One at a time, 13 crystals that contain cadmium are calculated with MACE-MPA-0+D3(BJ) in MACE until one has a minimum optical phonon frequency of 21.9 cm⁻¹, within 3.0 cm⁻¹. The candidates, with their known mean atomic mass:

| candidate | mean atomic mass (u) |
|---|---|
| CdGe2SnO7 (C2) | 44.40 |
| Cd2SiGeN4 (I-4) | 47.70 |
| Zn3Cd5S8 (Cm) | 63.42 |
| MgBeCd2Te4 (Cm) | 96.07 |
| Sc2CdO4 (spinel) | 38.05 |
| Mg2ZnCdO4 (R3m) | 36.30 |
| Zn2Al2CdO6 (R3m) | 35.74 |
| Cd2PbI6 (R3m) | 132.60 |
| Al2CdSnO6 (P-3m1) | 38.11 |
| CdS (wurtzite) | 72.23 |
| CdTe2 (Pa-3) | 122.54 |
| CdHgSeS (P3m1) | 106.01 |
| Cd2SeS (P3m1) | 83.96 |

Earlier results suggest a rule for crystals that contain cadmium. Those with a higher mean atomic mass mostly show a lower minimum optical phonon frequency, and the next candidate is picked accordingly.

1. Cd2SiGeN4 is calculated first and gives 105.0 cm⁻¹.
2. Since the value is too high, Cd2PbI6 is chosen for its higher mean atomic mass of 132.60 u. Its result is 14.4 cm⁻¹.
3. Linear estimate from the last two results: a mean atomic mass of about 125.57 u. The closest remaining candidate is CdTe2, at 122.54 u. It gives 21.0 cm⁻¹.

That result meets the target of 21.9 cm⁻¹, and the search stops after three runs.